Among 11 crystals that contain rhenium, a crystal with a formation energy of −1.84 eV/atom within 0.08 eV/atom is sought. The candidates are calculated one after another with PBEsol in GPAW 26.7.0.

For all candidates the mean atomic mass is available beforehand, as given below.

```json
[
  {"candidate": "ReGe2", "structure": "I4/mmm", "mean atomic mass (u)": 110},
  {"candidate": "NbRe2", "structure": "CdI2 type", "mean atomic mass (u)": 155},
  {"candidate": "AlCuRe2", "structure": "Pmmm", "mean atomic mass (u)": 116},
  {"candidate": "Re3WB8", "structure": "Imm2", "mean atomic mass (u)": 69},
  {"candidate": "Re5Mo3", "structure": "P4/mmm", "mean atomic mass (u)": 152},
  {"candidate": "ReWO6", "structure": "P4/mmm", "mean atomic mass (u)": 58},
  {"candidate": "SrCaScReO6", "structure": "R-3m", "mean atomic mass (u)": 45},
  {"candidate": "LaRe2SiC", "structure": "Cmcm", "mean atomic mass (u)": 110},
  {"candidate": "CsReO4", "structure": "I4_1/amd", "mean atomic mass (u)": 64},
  {"candidate": "ScRe2SiC", "structure": "Cmcm", "mean atomic mass (u)": 91},
  {"candidate": "ReSnO5", "structure": "Amm2", "mean atomic mass (u)": 55}
]
```

The choice of candidates was guided by earlier results for crystals that contain rhenium, according to which those with a higher mean atomic mass mostly show a higher formation energy.

The first crystal examined is NbRe2, and its formation energy is 0.13 eV/atom.

The value is too high, and ScRe2SiC, having a lower mean atomic mass of 91 u, is therefore examined. It gives −0.35 eV/atom.

The result lies above the target. Accordingly, SrCaScReO6, whose mean atomic mass of 45 u is lower, is calculated next and gives −2.71 eV/atom.

A straight-line estimate through the latest two results gives a mean atomic mass of about 62 u. Of the candidates not yet calculated, CsReO4 lies nearest, at 64 u, and yields −1.93 eV/atom.

A linear estimate from the two most recent results suggests a mean atomic mass of roughly 66 u. The closest candidate left is Re3WB8, at 69 u, which yields −0.44 eV/atom.

After five runs, the search was concluded without a match. A mean atomic mass between 64 u and 69 u is indicated for the sought crystal by the guiding rule and the data collected, but no untried candidate lies within that range. The nearest result was that of CsReO4, −1.93 eV/atom.